**Finding the biaxial strain in the (0001) plane that gives GaInTeSe (R3m) a target mean nearest-neighbour distance**

The question addressed here is what biaxial strain in the (0001) plane gives GaInTeSe (R3m) a mean nearest-neighbour distance of 2.643 Å, to within 0.001 Å. Each step is a calculation with PBE+D4, carried out in CP2K 2026.2. The available settings are limited to 0, +0.5, +1 and +1.5 %.

A first calculation at +0.5 % returns 2.648 Å. The value so far is too high. Since stretching a crystal usually moves its atoms apart, the next run used 0 %, which gave 2.643 Å. As this is close enough to the target of 2.643 Å, no further runs were needed.